The task: find the biaxial strain in the (0001) plane at which BN (P6_3/mmc) has a volume per atom of 8.78 Å³, give or take 0.03 Å³. Calculations with rev-vdW-DF2, run in VASP, will answer it. Before you choose, check which settings are available. The calculations exist only for -1.5, -0.75, 0, +0.75 and +1.5 %.

The first calculation, at 0 %, gives 8.93 Å³. So far the value is too high. Since stretching a crystal usually gives it more volume, the next setting should lie on the side this points to, so we try -0.75 %. It gives 8.79 Å³. Here the result matches the target of 8.78 Å³ within the tolerance, and the search ends.